At which pressure does the band gap of ZnO (zinc blende) reach 1.87 eV, within 0.01 eV? Calculations with G0W0@PBE in VASP 6.6.1 answer this. The crystal structures were relaxed beforehand with another method, PBEsol. Only the values 0, 1.5, 3 and 6 GPa can be sampled in the calculations.

We start at 0 GPa. The result is 1.81 eV.

Run one used the outermost setting, and the value came out too low. The remaining settings are all on one side. The search moved to 1.5 GPa. This run gave 1.84 eV.

A linear estimate from the last two runs puts the target near 3.0 GPa. The closest setting is 3 GPa. It gives 1.87 eV.

This result lies close enough to the target of 1.87 eV. The search stops after three runs.